### The effective hole mass of MgAlInO4 (Imma) as a function of biaxial strain in the (001) plane

I sought the biaxial strain in the (001) plane at which the effective hole mass of MgAlInO4 (Imma) comes to 1.491 mₑ with a tolerance of 0.006 mₑ, running r2SCAN calculations in VASP at several settings. The available data are limited to the settings -2.25, -1.5, -0.75 and 0 %.

The first run, at 0 %, gives 1.424 mₑ.

I began at one end of the range of settings, and the result there was too low. All remaining candidates lie on the opposite side, so the second run uses −0.75 %. It gives 1.452 mₑ.

Drawing a straight line through the two most recent points, I expect the target at about −1.79 %. The nearest setting I can use is −1.5 %, giving 1.488 mₑ.

The result falls within the tolerance, and three runs were enough to reach it.